Finding the share of Nb replaced by Hf that gives Nb3B2 (P4/mbm) a target lattice parameter c

We look for the share of Nb replaced by Hf at which Nb3B2 (P4/mbm) has a lattice parameter c of 3.328 Å, within 0.009 Å, and run PBEsol calculations in VASP to find it. Runs exist only at the following settings: 0, 16.7, 50, 83.3 and 100 %.

The first run, at 100 %, gives 3.453 Å. A value that is too high at the outermost setting leaves only one direction open. The search therefore tries 83.3 % next and obtains 3.418 Å. A linear estimate from the last two runs puts the target near 40 %. We run at 50 %, the closest setting available, and obtain 3.334 Å. That matches the target of 3.328 Å within the tolerance, and the search ends after three runs.